Among 9 crystals of space group Pmm2, the aim is a transverse speed of sound of 1.4 km/s (tolerance 0.1 km/s). Candidates are calculated one by one using PET-OMAD-S+D3(BJ) in UPET 0.3.1.

The table lists each candidate with its known mean atomic mass.

| candidate | mean atomic mass (u) |
|---|---|
| AlIn3Sb4 | 107.31 |
| Cd4Te3Se | 113.93 |
| AlIn3P4 | 61.92 |
| AlIn3As4 | 83.89 |
| Mg4Te3Se | 69.87 |
| GaInAs2 | 83.60 |
| Zn4Te3Se | 90.41 |
| MgZn5Te6 | 93.07 |
| AlIn3N4 | 53.43 |

Among crystals of space group Pmm2, previous calculations indicate that those with a higher mean atomic mass tend to have a lower transverse speed of sound. The search uses this trend.

Starting with Mg4Te3Se, we obtain a transverse speed of sound of 1.6 km/s. Since the value lies above the target, we choose AlIn3As4, a crystal with a higher mean atomic mass (83.89 u). It returns 2.2 km/s. The result for AlIn3As4 moved away from the target, against the rule of thumb, so mean atomic mass does not account for everything. To lower the result, the search moves to a higher mean atomic mass with Cd4Te3Se (113.93 u), which gives 1.5 km/s. After three runs, this crystal is identified as the one sought.